**Selecting a crystal with a set effective hole mass from crystals of three elements**

The search covers 9 crystals of three elements and looks for an effective hole mass of 0.750 mₑ within 0.020 mₑ. Each candidate is calculated in turn with LDA+SOC in GPAW. Crystal structures come from a prior relaxation with PBEsol.

Earlier calculations give the minimum direct gap of each candidate:

\begin{tabular}{lr}
\hline
candidate & minimum direct gap (eV) \\
\hline
GaAlP2 (P-4m2) & 1.512 \\
Al4As3P (Amm2) & 1.218 \\
Mg3TeSe2 (I-4m2) & 1.662 \\
Zn3TeSe2 (I-4m2) & 0.620 \\
TiSnS4 (I-4) & 1.134 \\
ZrTiS4 (I-4) & 1.845 \\
RbAu3Se2 (P-3m1) & 1.298 \\
Ga2BP3 (P3m1) & 0.867 \\
AlGa2P3 (P3m1) & 1.798 \\
\hline
\end{tabular}

The choice is guided by earlier results for crystals of three elements: a larger minimum direct gap there mostly comes with a larger effective hole mass.

The search starts with ZrTiS4, whose effective hole mass comes out as 2.009 mₑ. Since the value is too high, the next candidate is Ga2BP3, whose minimum direct gap is smaller (0.867 eV). Result: 0.239 mₑ. The linear estimate from the last two results is a minimum direct gap of about 1.149 eV. The closest candidate left is TiSnS4, at 1.134 eV, which gives 0.755 mₑ. With this crystal the target 0.750 mₑ is met, and the search ends after three runs.